Task: determine the biaxial strain in the (001) plane for which the mean nearest-neighbour distance of Be2C (antifluorite) equals 1.897 Å to within 0.004 Å, using PBEsol calculations in GPAW. Calculations can only be run at the following settings: -3, -1.5, 0, +1.5 and +3 %.

Starting at -1.5 %, the calculation gives 1.858 Å. The value so far is too low. Since stretching a crystal usually moves its atoms apart, the next setting to try is +1.5 %, which gives 1.894 Å. That lies within the tolerance, and the search is complete after two runs.